# Which biaxial strain in the (0001) plane gives Si4SnC5 (R3m) the mean nearest-neighbour distance I wanted

I wanted to find the biaxial strain in the (0001) plane at which Si4SnC5 (R3m) has a mean nearest-neighbour distance of 1.9140 Å, give or take 0.0004 Å, and used PBE in VASP 6.6.1 to get there. I can only run the calculations at -1, -0.5, 0, +0.5 and +1 %, so the answer has to come from one of those settings.

First I tried -1 %. That gives 1.9077 Å. The result so far is too low, and stretching a crystal usually moves its atoms apart. That points to 0 %, and the run there gave 1.9119 Å. A straight line through the last two runs reaches the target at about +0.50 %. The nearest setting I can use is +0.5 %, which gives 1.9139 Å. That is within the tolerance, so I stopped there.